**Searching lanthanum-doped crystals for a crystal of given substitution energy**

Goal: find, among 10 lanthanum-doped crystals, one with a substitution energy of 0.733 eV (±0.050 eV). Each candidate is calculated in turn with r2SCAN in VASP.

Each candidate's distance to the site's neighbours, from earlier calculations:

| candidate | crystal structure | defect | mean distance to neighbours (Å) |
|---|---|---|---|
| BaH2 | Pnma | La-doped, cell of 24 atoms | 2.520 |
| Ca5P8 | C2/m | La-doped, cell of 26 atoms | 3.071 |
| ZrHf2SnO8 | Pmmm | La-doped, cell of 24 atoms | 2.310 |
| SrPd2As2 | I4/mmm | La-doped, cell of 25 atoms | 3.354 |
| YMg | CsCl type | La-doped, cell of 32 atoms | 3.352 |
| YGa3 | Cu3Au type | La-doped, cell of 32 atoms | 3.075 |
| Sr2ZrTiO6 | I4/m | La-doped, cell of 30 atoms | 2.815 |
| Ba3Si4 | P4_2/mnm | La-doped, cell of 28 atoms | 3.260 |
| BaZnSO | Cmcm | La-doped, cell of 32 atoms | 2.544 |
| BaSi2 | P4_332 | La-doped, cell of 24 atoms | 3.294 |

Earlier results for lanthanum-doped crystals show that a larger distance to the site's neighbours mostly goes with a lower substitution energy, which guides the choice here. Starting with La-doped ZrHf2SnO8: 4.476 eV. Since the value is too high, the next candidate is La-doped Ba3Si4, whose distance to the site's neighbours is larger (3.260 Å). Result: −0.517 eV. Linear estimate: the target sits at a distance to the site's neighbours near 3.022 Å. Of the remaining candidates, La-doped Ca5P8 (3.071 Å) is closest, giving 0.116 eV. By a linear estimate the target needs a distance to the site's neighbours of about 2.887 Å. I ran La-doped Sr2ZrTiO6 (2.815 Å), the nearest remaining, and got −0.319 eV. The result of La-doped Sr2ZrTiO6 moved away from the target, so the distance to the site's neighbours is only part of the picture. As the value fell short of the target, La-doped BaZnSO, whose distance to the site's neighbours is smaller at 2.544 Å, was calculated next and gave 0.743 eV. That is the one, so no further candidates need to be checked.